Calculations with r2SCAN+rVV10, carried out in the unnamed plane-wave code, were used to determine the share of Se replaced by S at which the lattice parameter c of GeSe (Pnma) equals 4.459 Å within 0.006 Å. The search is restricted to the computed settings, namely 0, 25, 50, 75 and 100 %.

At 50 %, the initial calculation yields 4.495 Å. Being too high, the result calls for a second run. With no direction known from one run, 25 % is chosen, giving 4.521 Å. On a straight line through the last two results, the target lies at approximately 85 %. At 75 %, the closest available setting, the value is 4.460 Å. With this result the target of 4.459 Å is met within the tolerance, and the search ends.

All of the runs described in this section appear in the table below, ordered as they were performed.

| share replaced (%) | c (Å) |
|---|---|
| 50 | 4.495 |
| 25 | 4.521 |
| 75 | 4.460 |